Wanted is the pressure at which the volume per atom of TiCoSb (half-Heusler) comes to 16.52 Å³, give or take 0.03 Å³. The answer comes from calculations with r2SCAN in VASP 6.6.1. Results can be obtained at 0, 2, 4 and 6 GPa only.

The search begins at 0 GPa, which gives 16.72 Å³. So far the value is too high. It is known that pressure lowers the volume per atom. This points to 4 GPa as the next setting. The result is 16.31 Å³. By a straight line through the last two results, the target lies at about 2.0 GPa. The nearest setting available is 2 GPa. There the result is 16.51 Å³. This is within the tolerance of the target. The search ends with three runs in total.

The table lists each run described above, in order.

| pressure (GPa) | volume per atom (Å³) |
|---|---|
| 0 | 16.72 |
| 4 | 16.31 |
| 2 | 16.51 |